Selecting among crystals of two elements by their elastic constants C12

The aim is to find, among 13 crystals of two elements, one with an elastic constant C12 of 106.54 GPa to within 8.00 GPa. I compute the elastic constant C12 for one candidate at a time using r2SCAN in VASP. The volume per atom of each candidate is known from earlier calculations and is listed in the table below.

```
candidate,structure,volume per atom (Å³)
ZrPt3,Cu3Au type,16.3
NdS,rock salt,24.1
Si7Sn,P-4m2,21.7
YBi,rock salt,31.7
NiO,rock salt,9.2
In2Au,antifluorite,23.7
MoC,WC type,10.4
Pd3Ir,Cu3Au type,14.7
MnIn2,P4/mmm,22.8
LaMg,CsCl type,31.5
CaIn3,Cu3Au type,25.8
TiAl3,Cu3Au type,15.5
AlO,I4/mmm,12.7
```

For crystals of two elements, earlier results indicate that the elastic constant C12 is mostly lower where the volume per atom is larger. This guides my choice. The first candidate is MnIn2, for which I obtain 2.42 GPa. The result falls short of the target. I therefore choose Pd3Ir, whose volume per atom is smaller at 14.7 Å³, and obtain 191.27 GPa. Following a straight line through the last two results, the target should lie near a volume per atom of 18.3 Å³. The closest remaining candidate, ZrPt3 at 16.3 Å³, gives 180.89 GPa. The result exceeds the target. I therefore choose Si7Sn, whose volume per atom is larger at 21.7 Å³, and obtain 29.44 GPa. I conclude the search after four runs without finding the wanted crystal. The search rule, together with the computed values, places the required volume per atom between 16.3 Å³ and 21.7 Å³, and none of the candidates not yet tried lies there. Of all results, the value for ZrPt3, 180.89 GPa, came closest.